### Searching among crystals that contain magnesium for a wanted effective electron mass

Which of 11 crystals that contain magnesium has an effective electron mass of 0.230 mₑ, within 0.020 mₑ? We calculate the effective electron mass with LDA in Quantum ESPRESSO 7.5, one candidate at a time. The geometry of each crystal comes from an earlier relaxation with PBEsol, a separate method.

The table below lists the minimum direct gap of each candidate, taken from earlier calculations.

| candidate | structure | minimum direct gap (eV) |
|---|---|---|
| MgZn2Cd3S6 | P3m1 | 1.2 |
| Mg3AsP | Pmm2 | 1.1 |
| MgGa2O4 | spinel | 3.3 |
| MgGeO3 | Pnma | 3.1 |
| Mg2SeS | P-4m2 | 2.6 |
| SrMg2N2 | P4mm | 1.4 |
| MgCdSe2 | P3m1 | 1.1 |
| MgGeO3 | R-3 | 4.1 |
| MgZrAl2O6 | P4/mmm | 2.7 |
| MgZn6HgS8 | P3m1 | 1.0 |
| MgBe2N2 | P-3m1 | 5.2 |

Earlier results for crystals that contain magnesium show that those with a larger minimum direct gap mostly have a larger effective electron mass. We can use this to guide our choice. The first candidate is MgCdSe2, and its effective electron mass comes out as 0.110 mₑ. We are below the target, so we go to SrMg2N2, whose minimum direct gap of 1.4 eV is larger. This gives 0.227 mₑ. This is within the tolerance of the target, so this crystal is the one we were looking for.